The question is at which strain along [1-100] under uniaxial stress the band gap of HfSiC2 (P3m1) reaches 1.378 eV, within 0.010 eV. We answer it with PBEsol calculations in FLEUR. Any run has to use one of 0, +1, +2 and +3 %. Settings in between are not available.

The first run, at 0 %, gives 1.148 eV. The first run used a setting at the end of the range. Its result was too low. Only settings on one side remain. The next run uses +1 %. It gives 1.238 eV. Drawing a line through the last two points puts the target near +2.6 %. We take +3 %, the closest option, and get 1.371 eV. That is inside the tolerance. No further runs are needed.